The aim is to find, among 10 crystals of four elements, one whose mean nearest-neighbour distance is 1.891 Å within 0.020 Å. Candidates are done one at a time, with PBEsol in VASP.

The candidates and their known mean atomic mass are as follows:

| candidate | mean atomic mass (u) |
|---|---|
| MgPbSeS (P4/mmm) | 85.6 |
| HfFeNO (R3m) | 66.1 |
| MnFeCo3Pt3 (P4mm) | 109.1 |
| GaBiAsP (P3m1) | 96.1 |
| Zn2CdSe2S (Imm2) | 72.2 |
| Sr2HfTiO6 (P4/mbm) | 49.8 |
| BaRu2PbO6 (I-42m) | 64.3 |
| Ba2MgCrO6 (P4/mmm) | 44.7 |
| GaInSbN (R3m) | 80.1 |
| SiGePb2O8 (Cmm2) | 53.6 |

Earlier results on crystals of four elements give a trend. Where the mean atomic mass is higher, the mean nearest-neighbour distance is mostly larger. The choice of candidate follows it.

The search starts with GaBiAsP. The result is 2.509 Å. The result lies above the target. Next is SiGePb2O8, with a lower mean atomic mass of 53.6 u. It gives 1.893 Å. This crystal matches the target. The search ends after two runs.